Among 14 crystals that contain carbon, a crystal is sought whose mean nearest-neighbour distance equals 1.942 Å to within 0.040 Å. Candidates are calculated one after the other with r2SCAN+rVV10+SOC in the unnamed plane-wave code.

The table below lists the candidates together with their mean atomic masses, which are already known.

| candidate | mean atomic mass (u) |
|---|---|
| CBr4 (C2/c) | 66.3 |
| SiH9C3Cl (P2_1/m) | 7.8 |
| Si2Sn3C3 (P3m1) | 56.0 |
| Mo6BC3 (Amm2) | 62.3 |
| NbSiC2 (P6_3mc) | 36.3 |
| CCl4 (C2/c) | 30.8 |
| H2C6S2I2O (P-1) | 31.4 |
| PbH9C3Cl (P2_1/m) | 20.6 |
| Ti6BC3 (Amm2) | 33.4 |
| TiSi8SnC10 (R3m) | 25.6 |
| V6BC3 (Amm2) | 35.2 |
| Ti3C2N (I4/mmm) | 30.3 |
| Ti4CN3 (I4/mmm) | 30.7 |
| Hf4CN3 (I4/mmm) | 96.0 |

Among crystals that contain carbon, a higher mean atomic mass has mostly gone with a larger mean nearest-neighbour distance in earlier results, and the search makes use of this. The first candidate is H2C6S2I2O, whose mean nearest-neighbour distance comes out as 1.427 Å. The result lies below the target. Moving to a higher mean atomic mass, the next candidate is CBr4, at 66.3 u, and it gives 1.946 Å. Having reached the target after two runs, the search ends with this crystal.